## Selecting one of the crystals that contain copper by its density

This experiment searches 10 crystals that contain copper for a density of 8.467 g/cm³, with a tolerance of 0.300 g/cm³. The density of each candidate is obtained separately with PBEsol in Quantum ESPRESSO. Known mean atomic mass of the candidates:

```
candidate    structure  mean atomic mass (u)
TaCuS3            Amm2                 68.14
CuS               C2/c                 47.80
Fe5Co6CuPt2       P4mm                 77.61
KCuP          P6_3/mmc                 44.54
Cu2ZnSnS4          I-4                 54.93
AlGaCu2S4          I-4                 44.00
AlCuS2           I-42d                 38.66
Ni2CuSn          P-6m2                 74.91
CuPt2        CdI2 type                151.24
NaHfCuN2         P-4m2                 58.61
```

Among crystals that contain copper, earlier calculations indicate that a higher mean atomic mass usually goes with a higher density, and the search is guided accordingly. The calculation of NaHfCuN2, as first candidate, yields 6.362 g/cm³. This is too low, so a crystal with a higher mean atomic mass is taken next: Ni2CuSn, with 74.91 u. It gives 8.390 g/cm³. This crystal meets the target of 8.467 g/cm³, which concludes the search after two runs.